The task is to find out at which strain along [001] under uniaxial stress the uniaxial stress of HfTiO4 (Pc) equals -5.3 GPa, within 0.5 GPa, using calculations with r2SCAN in VASP. Only the settings -1.5, -0.75, +0.75 and +1.5 % can be used for the runs, so we have to pick from this list.

Our first run is at +1.5 %. It gives 4.9 GPa.

The current result is too high. We can use what we know, namely that more stretching needs more tensile stress, to pick -0.75 % as the next setting. It gives -2.5 GPa.

A straight line through the last two runs reaches the target at about -1.60 %. The nearest setting available is -1.5 %, and it gives -5.0 GPa.

We have hit the target of -5.3 GPa closely enough, so no more runs are needed. In total the search took three runs.

The runs described so far are gathered in the table below, from first to last.

| strain (%) | uniaxial stress (GPa) |
|---|---|
| 1.5 | 4.9 |
| -0.75 | -2.5 |
| -1.5 | -5.0 |